## Finding a crystal with a set density among crystals of two elements

We search 14 crystals of two elements for a density of 1.54 g/cm³, within 0.20 g/cm³, running BLYP in VASP 6.6.1 for one candidate at a time.

Below, each candidate appears with its mean atomic mass, which is already known.

| candidate | structure | mean atomic mass (u) |
|---|---|---|
| BeS | zinc blende | 21 |
| ZrN | rock salt | 53 |
| Al2Cu | P4/mmm | 39 |
| SiC | P6_3mc | 20 |
| HfO2 | fluorite | 70 |
| BaO2 | I4/mmm | 56 |
| LaTe | rock salt | 133 |
| CuO | C2/c | 40 |
| Li2S | antifluorite | 15 |
| InAs | rock salt | 95 |
| MgB2 | P6/mmm | 15 |
| CdSe | zinc blende | 96 |
| GaP | wurtzite | 50 |
| SnTe | zinc blende | 123 |

Earlier results for crystals of two elements show that those with a higher mean atomic mass mostly have a higher density. We use this to guide the choice.

1. Candidate one: LaTe. Result: 6.07 g/cm³.
2. The last value is too high. A lower mean atomic mass points to BaO2, at 56 u, which gives 5.16 g/cm³.
3. That result is too high, so a crystal with a lower mean atomic mass comes next: Li2S, whose mean atomic mass is 15 u. It gives 1.59 g/cm³.

This is the crystal we were looking for, so the search ends here.